The task is to find, among 13 crystals of space group P6_3/mmc that contain nitrogen, a crystal whose mean nearest-neighbour distance is 2.1227 Å within 0.0100 Å. Calculations with LDA in VASP 6.6.1 treat one candidate after another. For every candidate, the mean atomic mass is known in advance:

| candidate | mean atomic mass (u) |
|---|---|
| TiMoN2 | 43 |
| WN | 99 |
| CrN | 33 |
| Zr2SN2 | 49 |
| NbMoN2 | 54 |
| Li3N | 9 |
| Ti2GaN | 45 |
| BN | 12 |
| Ti2AlN | 34 |
| K3N | 33 |
| ScN | 29 |
| Nb2AlN | 57 |
| MoN | 55 |

Earlier results for crystals of space group P6_3/mmc that contain nitrogen show that those with a higher mean atomic mass mostly have a larger mean nearest-neighbour distance. This guides the choice among the candidates.

Starting with NbMoN2, we obtain a mean nearest-neighbour distance of 2.1520 Å.

Since the value exceeds the target, Zr2SN2 follows, with a lower mean atomic mass of 49 u. It yields 2.2439 Å.

Contrary to the expectation from its mean atomic mass, Zr2SN2 is further from the target. We continue with this in mind. To lower the result, we choose TiMoN2, whose mean atomic mass of 43 u is lower. The calculation gives 2.1214 Å.

This result lies within the tolerance, which identifies the crystal being searched for.